## Worked solution: a target density among crystals of space group I4/mmm

Here I look among 13 crystals of space group I4/mmm for one with a density of 10.9 g/cm³ within 0.5 g/cm³, calculating each candidate in turn with PBE in GPAW.

The mean atomic mass of each candidate is already known and listed below.

| candidate | mean atomic mass (u) |
|---|---|
| LiTlPd2 | 106.0 |
| TiAl3 | 32.2 |
| VBe12 | 12.2 |
| Y2InTl5 | 164.3 |
| LaCu2Ge2 | 82.3 |
| Ba2SrHf4SnO12 | 69.3 |
| HfNb2N3 | 67.7 |
| CsK3I2Br2 | 83.0 |
| K2PtH4 | 39.6 |
| Re2W | 185.4 |
| Nb2Mo | 93.9 |
| Zn2SnTe3 | 105.4 |
| Au2Pd | 166.8 |

Among crystals of space group I4/mmm, a higher mean atomic mass has mostly gone with a higher density in earlier results, and this guides my choice.

For TiAl3, my first candidate, I obtain 3.4 g/cm³. To bring the value up I need a higher mean atomic mass, so I calculate LiTlPd2 (106.0 u) and find 10.6 g/cm³. With this I have found the crystal for the target of 10.9 g/cm³ after two runs.